Which of 11 crystals that contain phosphorus has a longitudinal speed of sound of 4.866 km/s, within 0.100 km/s? We calculated the longitudinal speed of sound one candidate at a time with MACE-MPA-0 in MACE. The table gives the known mean atomic mass of every candidate.

```
candidate	structure	mean atomic mass (u)
Al3BAs2P2	Pmm2	37.94
In5As4P	I-4m2	90.48
MnRuP2	Pmn2_1	54.49
Ga2In4AsP5	Cm	69.04
B6P5N	P31m	19.48
Ga4B2SbAsP4	C222	51.76
Ga3In2P5	R3m	59.37
B3SbP2	Imm2	36.02
TaPO5	P4/nmm	41.70
Ce2AsP	R-3m	96.53
In5As2P2N	R3m	79.99
```

Since crystals that contain phosphorus with a higher mean atomic mass have mostly shown a lower longitudinal speed of sound in earlier results, the candidates are chosen with this in mind.

A first calculation for B6P5N yields a longitudinal speed of sound of 9.886 km/s. Since the result is too high, we chose In5As4P, whose mean atomic mass is higher at 90.48 u, and obtained 4.060 km/s. A straight line through the last two results puts the target at a mean atomic mass of about 80.66 u. Of the remaining candidates, In5As2P2N (79.99 u) comes nearest, and it gives 4.331 km/s. Joining the last two results by a straight line suggests a mean atomic mass of roughly 59.28 u. The closest remaining candidate is Ga3In2P5, at 59.37 u, which yields 5.304 km/s. A linear estimate from the last two results points to a mean atomic mass of about 68.65 u. Among those left, Ga2In4AsP5 (69.04 u) is closest, with a result of 4.922 km/s. With this the target of 4.866 km/s is met within the tolerance, and this crystal is the answer.